Finding a crystal with a given ionisation energy among films with (0001) faces

In this example we search 10 films with (0001) faces for an ionisation energy of 2.9 eV, allowing 0.2 eV, and we calculate the ionisation energy of one candidate at a time with PBEsol in VASP 6.6.1.

Earlier calculations provide the band gap for each of the candidates, and we collect these values in the table that follows.

```
candidate      crystal structure                     film  band gap (eV)
Li3Bi(0001)             P6_3/mmc                   16.9 Å            0.6
AlInTe3(0001)                R-3                    6.5 Å            0.3
CO2(0001)                 P3_221                    4.6 Å            5.4
Si2SO3(0001)                   –    7 Å, S at the surface            2.9
ZnSnO3(0001)                 R-3                    4.7 Å            2.5
C(0001)                 P6_3/mmc          8.3 Å, H-capped            2.5
Rb3Sb(0001)             P6_3/mmc                   11.1 Å            0.3
ScIn3O6(0001)                  –  10 Å, Sc at the surface            2.0
InCu3O2(0001)               R-3m                   13.1 Å            0.3
Cu3AuO2(0001)               R-3m                    8.7 Å            0.3
```

For films with (0001) faces, earlier results suggest that the band gap and the ionisation energy tend to rise together: a larger band gap mostly comes with a higher ionisation energy. This helps us choose among the candidates.

We start with CO2(0001), whose ionisation energy comes out as 9.3 eV. Since the result is too high, Li3Bi(0001) comes next. Its band gap of 0.6 eV is smaller. The calculation gives 3.0 eV. With this result inside the tolerance, we have found the crystal we were looking for.